# The mean nearest-neighbour distance of SrRu2PbO6 (I-42m) as a function of biaxial strain in the (110) plane

For SrRu2PbO6 (I-42m), the task is to locate the biaxial strain in the (110) plane that gives a mean nearest-neighbour distance of 2.076 Å, with a tolerance of 0.002 Å. The runs are done with PBEsol in Quantum ESPRESSO 7.5. Runs exist for -2, -1, 0, +1 and +2 % and for no other settings, so the question has to be answered on this grid.

The search begins at 0 %, where the value is 2.090 Å. As stretching a crystal usually moves its atoms apart, and the present value is too high, the search moves towards -2 %. With this setting we obtain 2.062 Å. From a straight line through the two latest points, the target should lie near -1.0 %. The closest setting available, -1 %, yields 2.076 Å. This agrees with the target within the tolerance, which concludes the search.

All of the runs discussed so far are collected in the following table in the order they were carried out.

| strain (%) | mean nearest-neighbour distance (Å) |
|---|---|
| 0 | 2.090 |
| -2 | 2.062 |
| -1 | 2.076 |